Problem: at which biaxial strain in the (001) plane does the mean nearest-neighbour distance of Nb3VO8 (Cmmm) reach 2.007 Å, to within 0.001 Å? We answer this with PET-OMat-S calculations in UPET 0.3.1. Keep in mind that calculations are available only at -3, -2, -1 and 0 %, so the answer has to be one of these settings.

A first run at 0 % gives 2.032 Å. So far the result is too high. Recall that stretching a crystal usually moves its atoms apart. Following that, we try −1 % next and obtain 2.025 Å.

Drawing a straight line through the last two results, we expect the target at about −3.6 %. The nearest setting we can use is −3 %, and it gives 2.007 Å. The result lies within the tolerance, and we are done.

For reference, here are all the runs in the order they were carried out.

```
strain (%)  mean nearest-neighbour distance (Å)
0                                         2.032
−1                                        2.025
−3                                        2.007
```